The pressure at which the lattice parameter c of Si5Ge3 (Cm) attains 6.509 Å, within 0.009 Å, was located by means of LDA calculations in GPAW. Runs are available at 0, 2, 4, 6 and 8 GPa and at no other settings.

The first calculation, at 4 GPa, gave 6.590 Å. The next setting, 8 GPa, was selected on physical grounds: the value so far was too high, and pressure usually shortens the lattice parameters. This run gave 6.511 Å. With this value inside the tolerance, the search was concluded.